Here the question is which crystal among 14 crystals that contain magnesium reaches a refractive index of 1.68, within 0.03. We calculate the refractive index candidate by candidate with LDA in VASP.

Before starting, we gather the band gap of each candidate from earlier calculations in the following table.

\begin{tabular}{lr}
\hline
candidate & band gap (eV) \\
\hline
MgO (P6\_3/mmc) & 3.48 \\
MgTiO3 (I4/mcm) & 2.10 \\
MgHf2ZnO6 (R3) & 4.58 \\
MgP2O6 (C2/m) & 5.10 \\
Mg3BeTe4 (P-43m) & 2.44 \\
MgS (rock salt) & 2.67 \\
Mg3CdSe3S (R3m) & 2.03 \\
Mg3ZnS4 (P4/mmm) & 0.91 \\
MgO (P4\_2/mnm) & 3.53 \\
MgS (zinc blende) & 3.37 \\
Mg4ZnO5 (Immm) & 3.49 \\
MgBe2As2 (P-3m1) & 0.27 \\
MgSnO3 (P4mm) & 1.38 \\
Mg4CdO5 (Immm) & 2.45 \\
\hline
\end{tabular}

Since earlier results for crystals that contain magnesium show that those with a larger band gap mostly have a lower refractive index, we let the band gap guide our choice.

1. The calculation for MgSnO3, our first candidate, yields 2.04.
2. The result lies above the target. Following the rule of thumb, we pick a crystal whose band gap is larger, namely Mg4CdO5 (2.45 eV), and obtain 1.92.
3. From the last two results, a linear estimate gives a band gap of roughly 4.59 eV. Among the candidates left, MgHf2ZnO6 is nearest with 4.58 eV. The result is 2.08.
4. The result for MgHf2ZnO6 moved away from the target, against the rule of thumb, so the band gap is not all that counts. We continue the search. Since we are above the target, the next candidate should have a larger band gap. We choose MgP2O6, whose band gap is 5.10 eV, and get 1.69.

This is the crystal we wanted, found after four runs.